Mean nearest-neighbour distance of TaWS4 (single layer) as a function of strain along a shortest lattice vector under uniaxial stress

For TaWS4 (single layer), the mean nearest-neighbour distance is to be brought to 2.418 Å within 0.001 Å by choosing the strain along a shortest lattice vector under uniaxial stress. Runs use CHGNet 0.3.0 in the chgnet package. Calculations are limited to 0, +1.5, +3 and +4.5 %.

Starting at 0 %, the value comes out at 2.429 Å. Since the first run sat at the edge of the available settings and its value was too high, the remaining settings all lie on one side. Of these, +1.5 % is tried next and gives 2.427 Å. Closer, but not there yet. Going on to +4.5 % gives 2.418 Å. The result is within the tolerance. The search is complete after three runs.